The aim of this series is to determine at which strain along [110] under uniaxial stress the density of SrTiO3 (cubic perovskite) reaches 5.080 g/cm³, within 0.004 g/cm³. Calculations with rSCAN in VASP are used to answer this. The available settings are limited to -1, 0, +1 and +2 %, and calculations at intermediate values are not possible.

The initial run was made at 0 % and produced 5.107 g/cm³. The value obtained so far is too high. Since stretching a crystal usually lowers its density, the next run was made at +2 %, which gives 5.053 g/cm³. A linear estimate from the last two results places the target at about +1.0 %. The run was made at +1 %, the closest setting available, and yielded 5.080 g/cm³. This value agrees with the target of 5.080 g/cm³ within the tolerance, and the search ends here.